For TiSn2S6 (P-3m1), we need the biaxial strain in the (0001) plane at which its in-plane stress comes to −1.518 GPa within 0.300 GPa. We find it with PBE+D3(BJ) runs in VASP 6.6.1. The available settings are -1.6, -0.8, +0.8 and +1.6 %, and runs are limited to these.

The first run, at +0.8 %, gives 1.224 GPa. The value so far is too high. Since more stretching needs more tensile stress, the next run uses −0.8 %, which gives −1.312 GPa. Since this falls within the tolerance, no further run is needed.